**Solving for the biaxial strain in the (100) plane at which Na3V6N11 (P4bm) reaches a target volume per atom**

The target is a volume per atom of 14.4 Å³ for Na3V6N11 (P4bm), within 0.1 Å³. The setting to vary is the biaxial strain in the (100) plane. Each run uses PBEsol in the unnamed plane-wave code. The search is limited to the settings 0, +1.2, +2.4 and +3.6 %.

The first run is at 0 %. It gives 13.8 Å³. The value so far is too low. We know that stretching a crystal usually gives it more volume. The next setting is therefore +1.2 %. It gives 14.0 Å³. A linear estimate puts the target at about +3.6 %. The closest setting we can use is +3.6 %. This yields 14.4 Å³. This is close enough. The search is complete after three runs.